This search looks among 12 crystals of three elements for one whose maximum zone-centre phonon frequency without LO shift equals 487 cm⁻¹, within 10 cm⁻¹. Candidates are calculated one after the other with PBE in the unnamed code. The following table gives the mean nearest-neighbour distance of the candidates, as obtained in earlier calculations.

| candidate | structure | mean nearest-neighbour distance (Å) |
|---|---|---|
| Si14GeSn | P-42m | 2.392 |
| Eu3Te2S | P-3m1 | 3.116 |
| NiAuSn8 | C222 | 2.757 |
| Cd3Ni3Au2 | Pmmm | 2.751 |
| InAg2Sn | P-6m2 | 2.990 |
| La4Se3N2 | Pnnm | 2.626 |
| Ga2CdTe4 | I-4 | 2.700 |
| Pt2SiGe | Pmc2_1 | 2.449 |
| LaAl3Au | I4mm | 2.690 |
| ScAlP2 | P3m1 | 2.430 |
| Zn2BrCl3 | P-6m2 | 2.421 |
| LuB3O6 | C2 | 1.460 |

Earlier results for crystals of three elements show that those with a larger mean nearest-neighbour distance mostly have a lower maximum zone-centre phonon frequency without LO shift. The next candidate is chosen with this in mind.

The search begins with LaAl3Au, which gives 335 cm⁻¹.

Since the value is too low, a candidate with a smaller mean nearest-neighbour distance is chosen next. This is Pt2SiGe, whose mean nearest-neighbour distance is 2.449 Å, and its result is 370 cm⁻¹.

By a straight line through the two latest results, the target lies near a mean nearest-neighbour distance of 1.643 Å. So next is LuB3O6, at 1.460 Å: 1473 cm⁻¹.

The last two results, joined by a straight line, meet the target at a mean nearest-neighbour distance of about 2.344 Å. Of the remaining crystals, Si14GeSn (2.392 Å) is closest. It gives 482 cm⁻¹.

The search is complete after four runs, because this crystal matches the target within the tolerance.